Which of 9 crystals of space group Pmm2 has a lattice thermal conductivity at 300 K of 23 W/(m K), within 1 W/(m K)? We calculate the lattice thermal conductivity at 300 K candidate by candidate with PET-OMat-S in UPET. Each candidate comes with a known mean atomic mass, as listed here:

```
candidate	mean atomic mass (u)
Ga2In2AsP3	67.12
Al3BAsP3	32.45
Ga6Sb5P	88.18
Ga2In2Sb3As	101.16
Ga2In2Bi3As	133.87
Al3InAsP3	45.45
Al3GaAsP3	39.81
CaTi2PbO6	43.90
In6Sb5P	110.72
```

Among crystals of space group Pmm2, a higher mean atomic mass has mostly gone together with a lower lattice thermal conductivity at 300 K in earlier results, and the search makes use of this.

We begin with Ga2In2Bi3As and find 3 W/(m K).

The result lies below the target. We move to a lower mean atomic mass and choose Ga2In2AsP3 (67.12 u), which yields 23 W/(m K).

The value meets the target of 23 W/(m K) within the tolerance, so this crystal is the one we want.